### Searching crystals that contain oxygen for a given effective electron mass

I look among 8 crystals that contain oxygen for one with an effective electron mass of 0.263 mₑ, within 0.030 mₑ. Each candidate is calculated separately with revPBE in SIESTA 5.4.2. The crystal structures come from an earlier relaxation with PBEsol. For each candidate, the band gap is known from earlier work, and I collect the values in the following table.

```
candidate           band gap (eV)
K2TaNbO6 (R3m)               1.97
CdPbS2O6 (Pm)                2.69
TaSbO4 (Cmmm)                0.93
Zn3AlInO6 (R3m)              0.57
In2SiGeO7 (Cm)               2.56
Mg8ZnCdO10 (C2/m)            2.94
SrLi2TaNbO7 (I4mm)           1.58
ScAlO3 (I4/mcm)              2.79
```

For crystals that contain oxygen, a larger band gap has mostly gone with a larger effective electron mass in earlier results, and this guides my choice.

I begin the search with CdPbS2O6 and obtain 1.047 mₑ. Since the value is too high, I move to TaSbO4, whose band gap is smaller at 0.93 eV. The result is 0.422 mₑ. This is too high, so I take a crystal with a smaller band gap next: Zn3AlInO6, whose band gap is 0.57 eV. It gives 0.193 mₑ. After three runs, I have not found the crystal I am looking for. The results so far and the rule that guided the search put its band gap between 0.57 eV and 0.93 eV, but none of the candidates I have not yet tried falls in that range. The closest result was for Zn3AlInO6, at 0.193 mₑ.